Calculations with PBE+U in VASP 6.6.1, one candidate at a time, are used to find which of 11 crystals that contain mercury has a volume per atom of 13.07 Å³, allowing 0.30 Å³. Each candidate comes with a known mean atomic mass, collected in the table below.

| candidate | structure | mean atomic mass (u) |
|---|---|---|
| LiMnHgF6 | C2/c | 41.8 |
| CaGd2HgO5 | I4/mcm | 70.6 |
| CoHgO2 | Pna2_1 | 72.9 |
| NiHgC2O6 | R-3 | 37.9 |
| FeAgHgF6 | P-31c | 53.1 |
| MnCuHgF6 | P-31c | 48.1 |
| YCr3HgO8 | P6_3mc | 44.1 |
| HgPb2SeS2 | P3m1 | 126.3 |
| V3HgO7 | R-3 | 42.3 |
| Gd2HgSi3 | P6/mmm | 99.9 |
| Cs2MnHgF6 | I4/mmm | 63.5 |

In earlier calculations on crystals that contain mercury, a higher mean atomic mass has mostly been accompanied by a larger volume per atom, which gives the search a sensible direction.

To start with, FeAgHgF6 is calculated and gives 14.88 Å³. That is too high, so the next candidate should have a lower mean atomic mass: LiMnHgF6, with 41.8 u. It gives 13.69 Å³. On a linear estimate from the last two results, the target lies at a mean atomic mass near 35.9 u. NiHgC2O6, with 37.9 u, is the closest of the remaining crystals and gives 11.00 Å³. The search closes here with nothing found. The results so far, read together with the rule that guided each choice, place the wanted mean atomic mass between 37.9 u and 41.8 u. No candidate left to try lies in that range, and the closest any result came was LiMnHgF6's 13.69 Å³.